Using SevenNet-l3i5 in SevenNet, we calculate the surface energy of 12 films that contain strontium one by one until a value of 0.83 J/m², within 0.03 J/m², turns up. We start from the mean nearest-neighbour distance of each candidate, known from earlier calculations:

\begin{tabular}{lrrr}
\hline
candidate & crystal structure & film & mean nearest-neighbour distance (Å) \\
\hline
SrNi2As2(100) & I4/mmm & 8.3 Å & 2.4585 \\
Sr3As4(010) & Fdd2 & 13.3 Å & 2.7878 \\
SrCO3(110) & Pnma & 11.2 Å & 1.5315 \\
Sr2ZrTiO6(100) & I4/m & 8.4 Å & 2.0657 \\
BaSrO2(110) & P4/mmm & 5.4 Å & 2.4827 \\
SrCoNiAs2(100) & I-4m2 & 6.0 Å & 2.4558 \\
SrAu2(11-20) & P6/mmm & 9.6 Å & 2.9640 \\
Sr2TiSnO6(100) & P4/mbm & 8.5 Å & 2.0547 \\
K2Ba3Sr3(11-20) & R3m & 10.6 Å & 4.0703 \\
Sr2HfSnO6(100) & I4/m & 5.7 Å & 2.1028 \\
SrNi2Ge2(100) & I4/mmm & 8.3 Å & 2.4797 \\
SrAlGe(11-20) & P-6m2 & 8.6 Å & 2.7790 \\
\hline
\end{tabular}

Earlier results for films that contain strontium show that those with a larger mean nearest-neighbour distance mostly have a lower surface energy. We use this to guide the choice. We start with BaSrO2(110). Its surface energy comes out as 0.29 J/m². Because the result is too low, Sr2TiSnO6(100) is calculated next. Its mean nearest-neighbour distance of 2.0547 Å is smaller, and it yields 0.99 J/m². Drawing a straight line through the two latest results gives a mean nearest-neighbour distance of about 2.1525 Å. We take Sr2HfSnO6(100), at 2.1028 Å the closest of those left, and get 0.99 J/m². The value is above the target. A larger mean nearest-neighbour distance is therefore sought, and SrCoNiAs2(100) (2.4558 Å) is calculated next, giving 0.69 J/m². The search ends here without a match. Going by the results so far and the rule that guided the search, the crystal we want should have a mean nearest-neighbour distance between 2.1028 Å and 2.4558 Å, but none of the untried candidates falls in that range. The closest result came from SrCoNiAs2(100), at 0.69 J/m².